### Search over share of Ge replaced by C for a target formation energy in Si3Ge3N8 (Pm)

This search aimed to find the share of Ge replaced by C that brings the formation energy of Si3Ge3N8 (Pm) to -0.20 eV/atom, within 0.03 eV/atom. All runs used SevenNet-l3i5 in SevenNet 0.13.0. Only the settings 0, 33.3, 66.7 and 100 % were available for the runs.

The search began at 100 %. The result was 0.02 eV/atom. After the first run at the end of the range gave too high a value, the only settings left were on one side of it. We ran 66.7 % next. The result was -0.21 eV/atom. With that, the target was met and the search was closed. Interpolating between the runs put the exact value of -0.20 eV/atom at about 68.1 %.